# Searching crystals that contain zinc for a target formation energy

We search 15 crystals that contain zinc for a formation energy of −0.92 eV/atom within 0.08 eV/atom, computing one candidate at a time with PBE in Quantum ESPRESSO.

For each candidate you already know the mean atomic mass, as listed here.

| candidate | structure | mean atomic mass (u) |
|---|---|---|
| MnZnCd2Te4 | Cm | 106.94 |
| MgZn3CdSe5 | R3m | 72.77 |
| ZnGeO3 | Cm | 37.20 |
| ZnCuO2 | P4/mmm | 40.23 |
| Zn2CdS3 | I-4m2 | 56.56 |
| ZnGaHgSb2 | P2/m | 115.84 |
| Sc3Zn2InO8 | Cm | 36.32 |
| Zn2PbBi | Pm | 136.73 |
| Nb2ZnSe6 | P4_2/mnm | 80.56 |
| Mg2ZnCdO4 | I4/mmm | 36.30 |
| La2ZnNiS6 | R-3 | 59.43 |
| ZnS | zinc blende | 48.72 |
| MnZnNiSn | P4mm | 74.43 |
| Zn5Se2S3 | R3m | 58.10 |
| Zn5Te3Se2 | R3m | 86.76 |

The choice follows a trend from earlier results for crystals that contain zinc. Where the mean atomic mass is higher, the formation energy is mostly higher as well. The first candidate is ZnCuO2, and its formation energy comes out as −0.63 eV/atom. To bring the value down, you take Mg2ZnCdO4, with a lower mean atomic mass (36.30 u), and obtain −1.82 eV/atom. The value is too low. Next is ZnGeO3, whose mean atomic mass of 37.20 u is higher, and the result is −1.39 eV/atom. None of the untried candidates has a mean atomic mass between 37.20 u and 40.23 u, the range that the results and the search rule point to. The search therefore ends without a match after three runs. The closest value comes from ZnCuO2: −0.63 eV/atom.